At what biaxial strain in the (001) plane does NaSmS2 (P4/mmm) reach a mean nearest-neighbour distance of 2.7750 Å, to within 0.0007 Å? I run PET-OMat-S calculations in UPET to answer that. I can run the calculations at -2.4, -1.6, -0.8 and 0 % and at no other settings.

I start at 0 % and get 2.7685 Å. A value below the target came from the very first run, which used an extreme setting. Only the settings on the opposite side are left, and -0.8 % is tried next, giving 2.7729 Å. That is the right direction, but not yet far enough. At -2.4 %, further on, I get 2.7806 Å. Going by a straight line through the last two points, the target lies at about -1.24 %. So I take -1.6 %, the nearest setting, which gives 2.7763 Å. Although 2.7750 Å falls between the results for the neighbouring settings -1.6 % and -0.8 %, neither of them comes within the tolerance, so the search ends without a match. Of the two, -1.6 % comes closest with 2.7763 Å, and interpolating linearly between them puts the target near -1.29 %.